# Search over biaxial strain in its plane for a target film height in Pt3Te2Se4 (single layer)

Below, the biaxial strain in its plane is varied for Pt3Te2Se4 (single layer) until its film height lies within 0.03 Å of 12.56 Å. The calculations were done in GPAW 26.7.0 with PBEsol. Results can be looked up for the settings -1, 0, +1 and +2 %, but not for any intermediate setting.

The search begins with a run at -1 %. The result is 12.77 Å. With the first run at the edge of the range and its value too high, there is just one direction left. We continue with 0 % and obtain 12.56 Å. Since this is within the tolerance, the search is complete.